The question was at which biaxial strain in the (001) plane the minimum direct gap of BiSb3Te2Se4 (Pm) reaches 0.26 eV, within 0.01 eV. It was answered by calculations with PBE+D3 in VASP. No runs can be made at settings other than 0, +0.8, +1.6 and +2.4 %.

The search was started at 0 %, where 0.35 eV was obtained. Since the first run already used an extreme setting and its value came out too high, the search could only continue in one direction. The next run was made at +1.6 %, which gave 0.28 eV. A straight line through the last two runs reaches the target at about +2.06 %. The nearest available setting, +2.4 %, was run next and gave 0.26 eV. The target of 0.26 eV is met within the tolerance, so no further runs were needed.